At what biaxial strain in the (0001) plane does In5Sb4As (R3m) attain a density of 5.311 g/cm³, to within 0.020 g/cm³? Calculations with PBEsol in VASP 6.6.1 are used to answer this. Calculations are available only at the following settings: 0, +1.5, +3 and +4.5 %.

At +3 %, the initial calculation yields 5.430 g/cm³.

The result up to this point is too high. Given that stretching a crystal usually lowers its density, the setting +4.5 % is examined next. It gives 5.323 g/cm³. This value satisfies the tolerance, and the search therefore ends.